Finding the biaxial strain in the (001) plane that sets the minimum direct gap of Al4SbAs2P (I-4)

We wish to know the biaxial strain in the (001) plane at which the minimum direct gap of Al4SbAs2P (I-4) comes to 2.425 eV, give or take 0.007 eV. Calculations with PBE0, carried out in PySCF 2.15.1, will settle the question. It should be borne in mind that the atomic positions and cell shapes come from a prior relaxation with PBEsol. The calculations can be carried out only at the following settings: 0, +0.8, +1.6 and +2.4 %.

Starting at +1.6 %, the result is 2.321 eV. We are below the target, but with only one point we cannot say which way to move. A run at +2.4 % gives 2.234 eV. The straight line through the last pair of points crosses the target at about +0.64 %, so the next run is at +0.8 %, the nearest setting. It yields 2.412 eV.

Not far enough yet, although the direction is right. A run further on, at 0 %, returns 2.429 eV. This meets the target of 2.425 eV within the tolerance, and the search ends after four runs. To hit 2.425 eV exactly, interpolation between the runs points to a setting of about +0.188 %.